Searching crystals that contain germanium for a chosen Young's modulus

We have 11 crystals that contain germanium. We want one with a Young's modulus of 94 GPa, give or take 8 GPa. Each candidate is calculated separately with MACE-MPA-0 in MACE.

For each candidate, the volume per atom has been calculated before. These values are collected below.

| candidate | structure | volume per atom (Å³) |
|---|---|---|
| Ir8Si7Ge | Cm | 14.616 |
| Li2GeSe3 | Cm | 24.672 |
| Ni7Si2Ge2 | P3m1 | 12.137 |
| Ni4Si3Ge | P2_1 | 12.478 |
| Si6GeSn2C3 | Cm | 17.307 |
| Si12GeSnC10 | Amm2 | 12.121 |
| Ni3RuSiGe3 | Pm | 13.713 |
| Co5Pt3SiGe3 | P3m1 | 13.258 |
| SiGeO4 | P2_1/c | 8.867 |
| TiGe2SnO6 | R3m | 13.442 |
| GaAuGeTeSe3 | P1 | 27.510 |

For crystals that contain germanium, a larger volume per atom mostly goes with a lower Young's modulus. Earlier results show this. It helps us pick the next candidate.

We start with Ni3RuSiGe3. The calculation gives 161 GPa. This result is too high. So we pick a crystal with a larger volume per atom. We choose Si6GeSn2C3, whose volume per atom is 17.307 Å³. It gives 96 GPa. That is a match. The crystal meets the target of 94 GPa, and the search ends after two runs.